### Strain along [100] under uniaxial stress needed for a given volume per atom in Nb3N5 (Cmcm)

This search looks for the strain along [100] under uniaxial stress at which the volume per atom of Nb3N5 (Cmcm) comes to 13.10 Å³, to within 0.01 Å³. PBE calculations, run in VASP 6.6.1. We can compute at 0, +1.2, +2.4 and +3.6 %, and at no setting in between.

Run 1: 0 %, result 12.96 Å³.

As stretching a crystal usually gives it more volume, a value that is too low calls for a step toward +1.2 %. That run gives 13.01 Å³.

The last two runs put the target at about +3.4 % on a straight line. The closest setting, +3.6 %, gives 13.10 Å³.

That meets the target of 13.10 Å³ within tolerance. Search closed after three runs.